The search looks for the strain along [100] under uniaxial stress that brings the transverse strain of Ni3PtSi3Ge (Pm) to −1.03 % within 0.10 %, using SevenNet-l3i5 calculations in SevenNet 0.13.0. Runs are possible only at -3, -1.5, +1.5 and +3 %.

The search starts at −1.5 % with a result of 0.66 %. So far the value is too high. Given that a crystal that is stretched in one direction usually shrinks across it, +3 % is run next and produces −1.27 %. Since the results at −1.5 % and +3 % bracket the target, +1.5 % is tried next and gives −0.64 %. Neither of the neighbouring settings +1.5 % and +3 % gives a result within the tolerance, although −1.03 % lies between their results. The nearer result is that of +3 %, −1.27 %. The target would be reached at about +2.4 % on a straight line between them.